The question here is which of 10 crystals of four elements has an entropy at 298 K of 41.16 J/(K·mol of atoms), within 0.80 J/(K·mol of atoms). We calculate the entropy at 298 K for one candidate at a time, using PBEsol in VASP 6.6.1. The mean atomic mass is known beforehand for all candidates and is given in the following table.

```json
[
  {"candidate": "Al2CuAgS4", "structure": "I-4", "mean atomic mass (u)": 44},
  {"candidate": "Sc6InSnC2", "structure": "Fm-3m", "mean atomic mass (u)": 53},
  {"candidate": "TiAlAgIr", "structure": "F-43m", "mean atomic mass (u)": 94},
  {"candidate": "Cs2InAgCl6", "structure": "Fm-3m", "mean atomic mass (u)": 70},
  {"candidate": "YTlTeS", "structure": "C2/m", "mean atomic mass (u)": 113},
  {"candidate": "MgZnGe2O6", "structure": "R3", "mean atomic mass (u)": 33},
  {"candidate": "Ba2Mg4Bi3As", "structure": "Cm", "mean atomic mass (u)": 107},
  {"candidate": "ZnHgTeSe", "structure": "Pmm2", "mean atomic mass (u)": 118},
  {"candidate": "K4CdAsP", "structure": "R3m", "mean atomic mass (u)": 54},
  {"candidate": "Sc2NiPdSb2", "structure": "P-4m2", "mean atomic mass (u)": 83}
]
```

Among crystals of four elements, a higher mean atomic mass mostly goes with a higher entropy at 298 K, according to earlier results. This guided which candidate to try next. First we calculate Sc6InSnC2 and obtain 25.74 J/(K·mol of atoms). Since the value is too low, the next choice is TiAlAgIr, with a higher mean atomic mass of 94 u. Its result is 35.59 J/(K·mol of atoms). The next candidate is chosen with a straight line through the last two results, which meets the target at a mean atomic mass of about 117 u. This is closest to ZnHgTeSe (118 u), which gives 45.39 J/(K·mol of atoms). A linear estimate from the last two results gives a mean atomic mass of about 108 u. The closest remaining candidate is Ba2Mg4Bi3As, at 107 u. It gives 41.29 J/(K·mol of atoms). This crystal therefore meets the requirement, which completes the search after four runs.